We look for the strain along [010] under uniaxial stress at which Zr2Hf3N5 (R-3m) has a uniaxial stress of -5.010 GPa. A deviation of up to 0.900 GPa is accepted. Each run is a PET-OMat-S calculation with UPET 0.3.1. Only the settings -3, -1.5, +1.5 and +3 % are available for runs.

At +1.5 %, the first calculation gives 4.460 GPa. So far the result is too high. From physics, more stretching needs more tensile stress. The next setting is chosen on the side this points to. -3 % gives -10.048 GPa. A straight line through the last two points hits the target near -1.4 %. Running at -1.5 %, the closest setting, gives -4.664 GPa. This value is close enough to the target of -5.010 GPa. The search took three runs.

Here is the full list of runs. The order is the order in which they were made.

```
strain (%)  uniaxial stress (GPa)
1.5                         4.460
-3                        -10.048
-1.5                       -4.664
```